Finding the strain along [1-100] under uniaxial stress at which Si4SnC5 (R3m) reaches a target minimum direct gap

At which strain along [1-100] under uniaxial stress does the minimum direct gap of Si4SnC5 (R3m) come to 2.296 eV, within 0.005 eV? This was determined from PBEsol calculations in Quantum ESPRESSO. Only the settings -2.4, -1.6, -0.8 and 0 % are accessible in the present set of runs.

Our initial setting of 0 % gives 2.326 eV.

-0.8 % was tried next, because the first run, made at the end of the range of settings, gave a value that was too high and left candidates on one side only. It gave 2.296 eV. No further settings were tried, as this value falls within the tolerance. The search thus required two runs.